Our goal is to find, among 10 crystals that contain gallium, a crystal with a band gap of 0.710 eV, to within 0.100 eV. The band gap is calculated with vdW-DF-C09 in SIESTA, one candidate at a time.

Each candidate's volume per atom is already known from earlier calculations, and the table collects them:

```
candidate                  volume per atom (Å³)
Ga2TeSe (R3m)                             27.62
GaSbBr (P-3m1)                            26.45
Al2GaInN4 (Pmm2)                          12.57
Ga2InAs3 (P3m1)                           25.18
GaIn3Sb2As2 (R3m)                         30.68
Ga5As2P3 (R3m)                            21.70
Ga6SbAsP4 (C222)                          22.43
LuGaO3 (cubic perovskite)                 10.89
NaGaSe2 (R-3m)                            21.87
ScGaO3 (R3c)                              10.75
```

Among crystals that contain gallium, earlier results show that a larger volume per atom mostly comes with a smaller band gap. This guides which candidate we try next.

We begin with LuGaO3. The calculation gives 2.950 eV. Too high. Ga6SbAsP4, whose volume per atom is 22.43 Å³, is larger in volume per atom and gives 0.712 eV. That settles it: this is the crystal we were looking for, found after two runs.